Which of 10 crystals that contain tin has a maximum zone-centre phonon frequency without LO shift of 715 cm⁻¹, within 20 cm⁻¹? The maximum zone-centre phonon frequency without LO shift is calculated with MACE-MPA-0 in MACE 0.3.16, one candidate at a time. Earlier calculations already give the volume per atom of each candidate. The table below lists them.

| candidate | structure | volume per atom (Å³) |
|---|---|---|
| Ni3Ag3Sn2 | P4mm | 16.15 |
| Ni3Pd3Sn2 | Pmm2 | 14.83 |
| SrMnSn2 | I4/mmm | 28.62 |
| Ni3Cu3Sn2 | R-3m | 13.60 |
| Sc2SnPbO6 | P4/mmm | 14.80 |
| SrSn2PbO6 | P4/mmm | 13.89 |
| Ag5Sn | R32 | 18.96 |
| Si6SnPb | R3m | 24.29 |
| InSnO4 | I-4m2 | 15.17 |
| CuSn8Sb | C222 | 27.02 |

For crystals that contain tin, the volume per atom and the maximum zone-centre phonon frequency without LO shift tend to move in opposite directions. Earlier results show that a larger volume per atom mostly means a lower maximum zone-centre phonon frequency without LO shift. The search follows that hint.

First up is Ni3Pd3Sn2, with a result of 210 cm⁻¹.

The result falls short. We turn to a crystal with a smaller volume per atom: SrSn2PbO6, at 13.89 Å³. Its result is 705 cm⁻¹.

That makes this crystal the answer. It took two runs to find it.